The task: among 9 crystals of 5 elements, find one with a minimum direct gap of 3.57 eV, give or take 0.10 eV. Each candidate is calculated separately with r2SCAN, using the unnamed plane-wave code. We start from the volume per atom of the candidates, which earlier calculations provide:

```json
[
  {"candidate": "CaCu2SnSe3S", "structure": "Cm", "volume per atom (Å³)": 24.795},
  {"candidate": "BaSrZrTiO6", "structure": "Pmm2", "volume per atom (Å³)": 13.632},
  {"candidate": "CdCu2SiTe3Se", "structure": "Cm", "volume per atom (Å³)": 26.532},
  {"candidate": "BaSrZrTiO6", "structure": "Pmmm", "volume per atom (Å³)": 13.432},
  {"candidate": "Al2GaInSbAs3", "structure": "Cm", "volume per atom (Å³)": 25.724},
  {"candidate": "LaAgPbTeO6", "structure": "F-43m", "volume per atom (Å³)": 14.300},
  {"candidate": "YAlGaInO6", "structure": "R3", "volume per atom (Å³)": 10.661},
  {"candidate": "CdCuAgSiTe4", "structure": "I-4", "volume per atom (Å³)": 29.685},
  {"candidate": "LiLaZrTiO6", "structure": "P2/m", "volume per atom (Å³)": 12.462}
]
```

Earlier results for crystals of 5 elements show that those with a larger volume per atom mostly have a smaller minimum direct gap. We use this to guide the choice. Starting with CdCuAgSiTe4, we get 0.62 eV. This is too low, so a crystal with a smaller volume per atom is chosen next: LiLaZrTiO6, with a volume per atom of 12.462 Å³. It gives 2.77 eV. Since the result is too low, YAlGaInO6 comes next. Its volume per atom of 10.661 Å³ is smaller. The calculation gives 3.60 eV. The result is close enough, so the search can stop here with this crystal.